The question is which biaxial strain in the (001) plane brings the mean nearest-neighbour distance of PtSi (Pnma) to 2.435 Å, within 0.001 Å. It is answered by PBE calculations carried out with VASP. Runs are available at -1.5, 0, +1.5 and +3 % and at no intermediate or further settings.

The first run, at 0 %, gives 2.437 Å. The result so far is too high. Since stretching a crystal usually moves its atoms apart, the next run used −1.5 %, which gave 2.432 Å. The results for the neighbouring settings −1.5 % and 0 % enclose 2.435 Å, but both miss it by more than the tolerance. The search therefore finds no suitable setting. The closest value is 2.437 Å for 0 %, and a straight line between the two results gives about −0.6 %.